### Finding the pressure that gives AlGa3P4 (R3m) a target lattice parameter a

The task is to find the pressure at which AlGa3P4 (R3m) has a lattice parameter a of 3.871 Å, within 0.004 Å. Calculations with PET-OMat-S in UPET provide the answer. For this task, you pick your runs from 0, 1.5, 3, 4.5 and 6 GPa and from nothing else.

You start at 0 GPa and obtain 3.894 Å.
So far the result is too high. We know that pressure usually shortens the lattice parameters. This tells us which side to search, and the next run uses 3 GPa, which gives 3.847 Å.
From a linear estimate, the target lies at about 1.5 GPa. You run the nearest setting, 1.5 GPa, which gives 3.869 Å.
The value is within the tolerance, and the search ends after three runs.